At which pressure does the volume per atom of MgSnO2 (P4mm) reach 15.6 Å³, within 0.1 Å³? This is determined by calculations with PET-OMat-S+D3(BJ) in UPET. No settings other than 0, 1, 2 and 4 GPa were considered in the calculations.

The first run, at 0 GPa, gives 16.6 Å³. The next run used 1 GPa, which gave 16.0 Å³. This setting was chosen on the side indicated by physics, since pressure lowers the volume per atom and the preceding value was too high. A linear estimate through the last two results gives about 1.7 GPa. The closest available setting, 2 GPa, is used next and yields 15.6 Å³. The deviation from the target is within the tolerance. The search was therefore closed.